For ZnO (wurtzite), the pressure is varied until the minimum direct gap reaches 1.30 eV within 0.01 eV. Each run is an r2SCAN calculation in VASP. No values are stored for settings other than 0, 4, 8 and 12 GPa.

First, at 0 GPa: 1.22 eV. Starting from an end of the range produced a value that was too low, so all remaining candidates lie on one side. Next in line is 8 GPa, with a result of 1.30 eV. Since this lies within the tolerance of the target, no further runs are needed.